**Selection among crystals that contain cadmium by effective electron mass**

A crystal with an effective electron mass of 0.59 mₑ within 0.02 mₑ is sought among 15 crystals that contain cadmium. The calculations, performed one candidate at a time, employ PBE in the unnamed plane-wave code. Previously calculated values of the band gap are available for all candidates and are reported in the table that follows.

```json
[
  {"candidate": "Cd2SiSnO6 (R3)", "band gap (eV)": 1.478},
  {"candidate": "Ba2Cd2BiAsF2 (P4mm)", "band gap (eV)": 0.482},
  {"candidate": "Mg2Zn3CdO6 (C2)", "band gap (eV)": 1.137},
  {"candidate": "Zn3Cd2Te3Se2 (Cm)", "band gap (eV)": 0.607},
  {"candidate": "ZnCd4Se5 (Imm2)", "band gap (eV)": 0.554},
  {"candidate": "Cd7HgSe2S6 (Cm)", "band gap (eV)": 0.619},
  {"candidate": "AlInCdO4 (R3m)", "band gap (eV)": 0.974},
  {"candidate": "ZnCdSiO4 (Pmma)", "band gap (eV)": 1.110},
  {"candidate": "Sr3Nb2CdO9 (P-3m1)", "band gap (eV)": 2.979},
  {"candidate": "CsLiCdF4 (P4/mmm)", "band gap (eV)": 3.179},
  {"candidate": "Mg4CdO5 (I4/m)", "band gap (eV)": 2.288},
  {"candidate": "Zn3CdTe2Se2 (Cmm2)", "band gap (eV)": 0.650},
  {"candidate": "Zn6CdO7 (C2/m)", "band gap (eV)": 0.426},
  {"candidate": "Zn3Cd2Se2S3 (Cm)", "band gap (eV)": 1.159},
  {"candidate": "CdPbTe2 (P-4m2)", "band gap (eV)": 0.563}
]
```

Among crystals that contain cadmium, previous calculations indicate that a larger band gap generally accompanies a larger effective electron mass, and the selection is made accordingly.

1. For the first candidate, Zn3Cd2Se2S3, the calculation yields 0.11 mₑ.
2. This result is too low, so a crystal with a larger band gap is chosen next: CsLiCdF4, with a band gap of 3.179 eV. It gives 0.58 mₑ.

This identifies the crystal sought, and no further candidates need to be examined.